**Setting the mean nearest-neighbour distance of TiO2 (P4_2/mnm) through the choice of share of Ti replaced by Hf**

Find the share of Ti replaced by Hf for which the mean nearest-neighbour distance of TiO2 (P4_2/mnm) is 2.0921 Å, to within 0.0070 Å. The mean nearest-neighbour distance comes from PBE calculations in VASP. The available settings are 0, 25, 50, 75 and 100 %. There are no runs at any other setting.

At 0 %, the result is 1.9605 Å. We started at one end of the settings and landed too low. So the search continues on the only side left, with 25 %, giving 1.9747 Å. The last step helped but fell short, so 50 % next. It gives 1.9832 Å. Right direction, too short a step. So we go on to 100 %, which gives 2.0953 Å. That is within the tolerance, so the search stops here. Interpolated between the runs, the setting for exactly 2.0921 Å is about 98.6 %.

For reference, the runs just described, in the order they were carried out:

```
share replaced (%)	mean nearest-neighbour distance (Å)
0	1.9605
25	1.9747
50	1.9832
100	2.0953
```